Goal: the biaxial strain in the (100) plane that brings the density of HfWO5 (Pm) to 7.721 g/cm³, within 0.020 g/cm³. Each run is a calculation with PBEsol in Quantum ESPRESSO. The calculations can be set up at 0, +1.5, +3 and +4.5 %, and at no other settings.

Starting at +1.5 %, the calculation gives 7.553 g/cm³. The value so far is too low. Since stretching a crystal usually lowers its density, the next run moves to 0 %, which gives 7.717 g/cm³. This meets the target of 7.721 g/cm³ within the tolerance, which ends the search.